To identify the biaxial strain in the (010) plane giving a Fermi velocity of 2.730 ×10⁵ m/s (tolerance 0.008 ×10⁵ m/s) for CoNiPt2 (Cmmm), we performed LDA calculations in VASP 6.6.1 at several settings. The crystal structures had previously been relaxed with PBEsol. Runs are available at -1, 0, +1 and +2 % and at no other settings.

At 0 %, the calculated value is 2.853 ×10⁵ m/s. Since the first value is above the target and its dependence on the setting is not yet known, a second run at +2 % was made. The result is 2.733 ×10⁵ m/s. This meets the target within the tolerance, and the search is therefore complete.